Which biaxial strain in the (0001) plane gives Li4GaIn3Se8 (R3m) the wanted density

This search looks for the biaxial strain in the (0001) plane at which the density of Li4GaIn3Se8 (R3m) comes to 4.262 g/cm³, within 0.004 g/cm³, using PBE in GPAW. We can run calculations only at -0.5, 0, +0.5 and +1 %.

The first run, at 0 %, gives 4.234 g/cm³. The current result is too low, and stretching a crystal usually lowers its density. The next run therefore uses −0.5 % and yields 4.261 g/cm³. This lies within the tolerance of the target, so the search ends here.